### The electron affinity of HfSiO4 (Pmn2_1) as a function of the thickness of a film with (100) faces

Using GPAW 26.7.0 with HSE06@PBE, we search for the thickness of a film with (100) faces at which the electron affinity of HfSiO4 (Pmn2_1) equals 2.11 eV to within 0.04 eV. The crystal structures were not relaxed with the same method. That step had already been done with PBEsol. Only the following settings can be computed: 4.5, 6, 7.5 and 8.9 Å.

At 7.5 Å, the first calculation yields 2.27 eV. The result exceeds the target, and we do not yet know which way to go. So we try 6 Å, where the value is 2.62 eV.

Since the last change went in the wrong direction, we turn to 8.9 Å, on the opposite side. The result is 2.13 eV. That lies close enough to the target of 2.11 eV, and the search is complete after three runs.